Here is the question. At which pressure does the lattice parameter b of SiGeO4 (Imm2) reach 7.87 Å, within 0.06 Å? We answer it with PBEsol calculations in GPAW 26.7.0. The catch is that runs exist for 0, 2.5, 5 and 7.5 GPa and for nothing in between.

The first run is at 0 GPa. It gives 8.86 Å.

The value came out too high. What we know is that pressure usually shortens the lattice parameters. So 5 GPa is the sensible next step. It gives 7.88 Å.

This meets the target 7.87 Å within the tolerance. No more runs are needed.